### Searching over strain along [001] under uniaxial stress for a target volume per atom in PdGe (Pnma)

For PdGe (Pnma), we look for the strain along [001] under uniaxial stress that gives a volume per atom of 16.791 Å³ (within 0.004 Å³). Calculations with PBE in CP2K will tell us. Our choice is limited to -2.25, -1.5, -0.75 and 0 %. Any other setting is outside what we can compute.

First try: 0 %. This gives 16.843 Å³. So far the value is too high. Since stretching a crystal usually gives it more volume, the search moves to -1.5 %. That run gives 16.789 Å³. That is within the tolerance, so the search ends.